Adjusting pressure to reach a target maximum zone-centre phonon frequency without LO shift for Be4Te3Se (P-4m2)

To identify the pressure giving a maximum zone-centre phonon frequency without LO shift of 683.24 cm⁻¹ (tolerance 3.00 cm⁻¹) for Be4Te3Se (P-4m2), we performed GFN1-xTB calculations in tblite 0.8.0 at several settings. Runs are available at 0, 2, 4 and 6 GPa and at no other settings.

Starting at 0 GPa, we obtain 665.07 cm⁻¹. An undershoot at the very first run, which used the outermost setting, leaves a single direction open. Moving one step in that direction, to 4 GPa, gives 702.17 cm⁻¹. A linear estimate based on the last two points places the target near 2.0 GPa. We therefore ran at 2 GPa, the closest setting available, and obtained 684.05 cm⁻¹. With the target of 683.24 cm⁻¹ now matched within the tolerance, the search ends after three runs.

The following table gives every run mentioned above, in the sequence in which the runs were carried out.

```
pressure (GPa)  max. phonon at Γ, no LO shift (cm⁻¹)
0                                             665.07
4                                             702.17
2                                             684.05
```